Calculations with SCAN in VASP 6.6.1 are used to find at which biaxial strain in the (111) plane the strain normal to the plane of MnCo (CsCl type) comes to −0.7 %, within 0.2 %. Runs could be performed at -3, -1.5, +1.5 and +3 % and at no other settings.

To begin with, a run at +3 % gives −1.4 %. The value so far was too low. Since a crystal that is stretched in a plane usually gets thinner across it, the next run moved to +1.5 %, which gave −0.8 %. Since this is within the tolerance of the target value, the search was complete after two runs.